We want a mean nearest-neighbour distance of 2.532 Å for NbP (WC type), within 0.001 Å. The setting to change is the biaxial strain in the (0001) plane. All runs are PBEsol calculations in VASP. The available settings are 0, +0.5, +1 and +1.5 %. Runs at any other setting are not possible.

The first setting is +1 %. It gives 2.529 Å. So far the result is too low. Because stretching a crystal usually moves its atoms apart, the next setting is +1.5 %. It gives 2.532 Å. The result lies within the tolerance of the target value. We stop.